Task: among 8 crystals that contain copper, find one with an effective electron mass of 0.46 mₑ to within 0.02 mₑ. Candidates are calculated one after another with PBEsol in VASP.

Each candidate's minimum direct gap is known from previous calculations and listed below.

| candidate | minimum direct gap (eV) |
|---|---|
| RbCuH2O2 (C2) | 2.37 |
| NaLi2CuS2 (P-6m2) | 0.57 |
| Cu3TeS3Cl (R3m) | 0.87 |
| Ba2CuIO2 (R-3m) | 2.15 |
| Al3GaCu4O8 (P-3m1) | 2.26 |
| LiTa2CuO6 (R32) | 0.92 |
| Cu3AgCl4 (P-43m) | 0.42 |
| YCuSe2 (P2_1/c) | 0.83 |

Earlier results for crystals that contain copper show that those with a larger minimum direct gap mostly have a larger effective electron mass, which helps pick the next candidate.

First candidate: LiTa2CuO6, with an effective electron mass of 0.61 mₑ. Too high, so we chose Cu3AgCl4, with a smaller minimum direct gap of 0.42 eV. It gives 0.19 mₑ. A straight line through the last two results puts the target at a minimum direct gap of about 0.74 eV. Of those left, YCuSe2 (0.83 eV) is closest, and it gives 0.22 mₑ. Too low, so we chose Cu3TeS3Cl, with a larger minimum direct gap of 0.87 eV. It gives 0.58 mₑ. Wrapping up the search here. None of the candidates we haven't tried has a minimum direct gap between 0.83 eV and 0.87 eV, which is where the results so far and the guiding rule say the wanted crystal should be. Cu3TeS3Cl came closest with 0.58 mₑ.